The question here is which of 13 crystals of four elements has a band gap of 1.4 eV, within 0.1 eV. The band gap is calculated one candidate at a time with G0W0@PBE in VASP. These calculations start from structures that had previously been relaxed with PBE.

For all candidates, the mean atomic mass is known in advance. The values are as follows.

\begin{tabular}{lrr}
\hline
candidate & structure & mean atomic mass (u) \\
\hline
Al2Ga3As4P & Cm & 59 \\
Si2GePb3C6 & P31m & 69 \\
Sc2AlBiO6 & R3 & 42 \\
LaZnPO & P4/nmm & 63 \\
Na2CuBr2Cl & P3m1 & 51 \\
Si2CSO & Cc & 23 \\
Al2Ga2As3P & Fmm2 & 56 \\
AlGa2As2P & I-4m2 & 58 \\
CaMgHN & I4\_1md & 20 \\
Ba2TaBiO6 & Fm-3m & 76 \\
SrHfMoO6 & F-43m & 51 \\
CsLiMoO4 & F-43m & 43 \\
ZrSiSn2O8 & C2/m & 40 \\
\hline
\end{tabular}

Since earlier results for crystals of four elements show that a higher mean atomic mass mostly goes with a smaller band gap, the mean atomic mass serves as a guide in this search.

We start with SrHfMoO6, which gives 2.2 eV. Since the value is too high, the next candidate is Al2Ga3As4P, with a higher mean atomic mass of 59 u. Its result is 1.8 eV. Following a straight line through the last two results, the target should lie near a mean atomic mass of 67 u. The closest remaining candidate, Si2GePb3C6 at 69 u, gives 1.0 eV. From a linear estimate through the last two results, the target lies near a mean atomic mass of 64 u. The closest remaining candidate is LaZnPO, at 63 u, which gives 1.4 eV. Since this is within the tolerance of the target, no further crystals need to be examined.